## The elastic constant C12 of crystals with the wurtzite structure: a search for a target value

The question is this. Which of 10 crystals with the wurtzite structure has an elastic constant C12 of 33.89 GPa, within 3.00 GPa? The elastic constant C12 is calculated for one candidate at a time, with SevenNet-0 in SevenNet 0.13.0. For each candidate, the mean nearest-neighbour distance has already been calculated. We collect these values here.

| candidate | mean nearest-neighbour distance (Å) |
|---|---|
| InSb | 2.8736 |
| ZnO | 2.0030 |
| ZnS | 2.3605 |
| AlSb | 2.6974 |
| SiGe | 2.4272 |
| WN | 2.0057 |
| ZnSe | 2.4871 |
| CuH | 1.7284 |
| InAs | 2.6799 |
| ZnTe | 2.6772 |

The choice is guided by a trend. For crystals with the wurtzite structure, those with a larger mean nearest-neighbour distance mostly show a lower elastic constant C12.

The starting candidate is ZnSe. The value obtained is 46.46 GPa.

Too high. We move to a larger mean nearest-neighbour distance and select ZnTe, with 2.6772 Å. There the value is 35.10 GPa.

With this result the target is met. The search ends here.